The target is a formation energy of -1.6341 eV/atom, with a tolerance of 0.0700 eV/atom, among 12 crystals of space group C2/m. Each candidate is calculated separately with LDA in CP2K.

For each candidate, the mean nearest-neighbour distance from earlier calculations is as follows.

\begin{tabular}{lr}
\hline
candidate & mean nearest-neighbour distance (Å) \\
\hline
Sc2Ti2O7 & 1.855 \\
GaB2N3 & 1.489 \\
Ga3Tl5 & 3.096 \\
ScAl2Ga2N5 & 2.032 \\
Sc3In2N5 & 2.213 \\
MnI2 & 2.830 \\
Sc6GaInN8 & 2.166 \\
GeSn2Te2Se2 & 2.824 \\
CsLaNi4As4 & 2.479 \\
Cd2Sn3O8 & 2.065 \\
GaInCu2O4 & 1.885 \\
Al2Cu & 2.585 \\
\hline
\end{tabular}

For crystals of space group C2/m, earlier results link a larger mean nearest-neighbour distance to a higher formation energy in most cases. This is used to pick the next candidate.

1. First up is Ga3Tl5. Its formation energy comes out at 0.1337 eV/atom.
2. To bring the value down, the next candidate has a smaller mean nearest-neighbour distance: Sc3In2N5 (2.213 Å). The result is -1.4135 eV/atom.
3. A linear estimate from the last two points places the target near a mean nearest-neighbour distance of 2.087 Å. The nearest candidate left is Cd2Sn3O8 (2.065 Å), which gives -1.6211 eV/atom.

The search ends with Cd2Sn3O8, whose value of -1.6211 eV/atom is within tolerance. It took three runs.